**Screening crystals of space group I-4 by effective electron mass**

Goal of this workflow: among 8 crystals of space group I-4, find one whose effective electron mass is within 0.02 mₑ of 0.21 mₑ. The candidates are calculated one at a time in CP2K 2026.2 at the rev-vdW-DF2 level.

For reference, the candidates and their minimum direct gaps from earlier calculations are:

```
candidate,minimum direct gap (eV)
Si5GeN8,3.67
HfSi5N8,3.49
Ge5SnN8,1.15
ZrSi5N8,3.34
Mg2SiSnAs4,0.79
SiGe5N8,1.96
AlGaCdS4,2.27
HfGe5N8,1.19
```

The search draws on a trend seen in earlier results for crystals of space group I-4: a larger minimum direct gap mostly comes with a larger effective electron mass.

To begin, we calculate Si5GeN8 and obtain 0.71 mₑ. We need to come down, so we try SiGe5N8, whose minimum direct gap of 1.96 eV is smaller. The calculation gives 0.24 mₑ. That is too high, so we move to a crystal with a smaller minimum direct gap: HfGe5N8, at 1.19 eV. It gives 0.20 mₑ. This crystal meets the target within the tolerance. The search took three runs in total.